For Ti3V2Si3 (P6_3/mcm), we are looking for the share of V replaced by W that gives a bulk modulus of 173.74 GPa within 1.00 GPa. Each run is a PET-MAD-S 1.6 calculation in UPET 0.3.1. For now, the set of settings we can run is limited to 25, 50, 75 and 100 %.

We started at 100 % and got 182.78 GPa.
A value that is too high from the very end of the range narrows things down to one side. Our next run therefore used 75 %, and it returned 173.49 GPa.
That result falls inside the tolerance, which completes the search.